## In-plane stress of Ni2PdIrSi2Ge2 (Pm) as a function of biaxial strain in the (001) plane

At what biaxial strain in the (001) plane does Ni2PdIrSi2Ge2 (Pm) have an in-plane stress of 3.0 GPa, within 0.3 GPa? Calculations with PET-OMat-S in UPET 0.3.1 answer this. The data cover the settings -1.5, -0.75, +0.75 and +1.5 % and no others.

The search begins at +0.75 %, with a result of 1.7 GPa.

At this point the value is too low. From physics, more stretching needs more tensile stress, so +1.5 % comes next, with a result of 3.2 GPa.

With that, the result lies within the tolerance, and the search stops after two runs.

Interpolation between the runs places an exact 3.0 GPa at roughly +1.400 %.